The question here is at which biaxial strain in the (001) plane the mean nearest-neighbour distance of PbZrO3 (P4mm) reaches 2.124 Å, within 0.001 Å, and calculations with LDA in CP2K 2026.2 are used to answer it. It should be kept in mind that the available settings are restricted to -0.75, 0, +0.75 and +1.5 %, and no calculation can be performed between or beyond them.

At −0.75 %, the starting point, the result is 2.105 Å.

It is known that stretching a crystal usually moves its atoms apart. With the current value too low, this fixes the side on which the search must continue, and the run with +0.75 % returned 2.118 Å.

Taking the last two results as lying on a straight line gives an estimate of about +1.44 % for the target. The closest setting available is +1.5 %, where the calculation gives 2.125 Å.

This meets the target 2.124 Å within the tolerance, which concludes the search after three runs.